The aim is to find the biaxial strain in the (0001) plane at which the volume per atom of CoAuSn2 (P3m1) reaches 19.58 Å³, within 0.02 Å³, using PET-MAD-S 1.6 calculations in UPET 0.3.1. For now, the runs are limited to the settings 0, +0.5, +1 and +1.5 %.

The first run, at 0 %, gives 19.48 Å³.

At present the value is too low. Physics tells us that stretching a crystal usually gives it more volume, so +0.5 % comes next. Its result is 19.59 Å³.

Here the result falls within the tolerance around the target 19.58 Å³, and the search ends.